At which biaxial strain in its plane the band gap of BiSbTeSe2 (single layer) comes to 0.780 eV, within 0.010 eV, is settled here by calculations with PBEsol in FLEUR. The crystal structures had been relaxed beforehand with r2SCAN. Only the settings -2, -1, 0, +1 and +2 % were available for the runs.

Starting at -2 %, the calculation gives 0.887 eV. A value that is too high at an end of the range leaves just one direction to go. So the search moves to -1 %. This run gives 0.833 eV.

Drawing a straight line through the last two results puts the target at about 0.0 %, so the next run is at 0 %, the nearest setting available. It gives 0.779 eV. With 0.779 eV at 0 %, the target of 0.780 eV is met, after three runs in total.

For reference, every run discussed in this section is collected in the following table in chronological order.

| strain (%) | band gap (eV) |
|---|---|
| -2 | 0.887 |
| -1 | 0.833 |
| 0 | 0.779 |